At which pressure does InP (zinc blende) reach a mean nearest-neighbour distance of 2.527 Å, within 0.003 Å? We settle this with PET-MAD-S 1.6+D3(BJ) calculations done in UPET. We can run the calculation at 0, 1.5, 3 and 6 GPa, but not at settings between these values.

Our first calculation was done at 0 GPa. It gives 2.544 Å. Our current value was too high. Physics helps here: pressure usually brings the atoms closer together. That fixes the side of the next setting, 3 GPa, and the run there gave 2.510 Å.

A linear estimate from the two most recent runs gives about 1.5 GPa. The nearest available setting is 1.5 GPa, which yields 2.526 Å. The value is within the tolerance, and we stopped the search at this point, after three runs in total.